**Finding the share of In replaced by Al that gives In4Sb3As (P-43m) a chosen longitudinal speed of sound**

Suppose we want the longitudinal speed of sound of In4Sb3As (P-43m) to be 4.88 km/s, within 0.06 km/s. At which share of In replaced by Al does this happen? We find out through calculations with PBEsol, run in VASP 6.6.1. Only 25, 50, 75 and 100 % are available as settings for the runs, and any answer must be chosen from among them.

Our first calculation, at 75 %, yields 4.47 km/s. So far the result is too low. With only one point we do not know which way the setting should move, so a second run at 100 % follows, giving 4.90 km/s. That result is close enough to the target, 4.88 km/s, and the search ends after two runs.